For K3Ca2SbO6 (Fddd), the strain along [010] under uniaxial stress is varied until the minimum direct gap comes within 0.01 eV of 2.85 eV. All runs use LDA in SIESTA. The crystal structures had been relaxed with PBEsol before these calculations. Calculations can be run at -3.6, -2.4, -1.2 and 0 % and at no other settings.

The search starts at 0 %. The result there is 2.75 eV. The first run sat at the edge of the available settings. It came out too low. Settings on only one side are left to try. The run with −1.2 % gives 2.79 eV. The last change moved the value the right way. Going further, to −3.6 %, gives 2.85 eV. This lies close enough to the target of 2.85 eV. The search stops after three runs.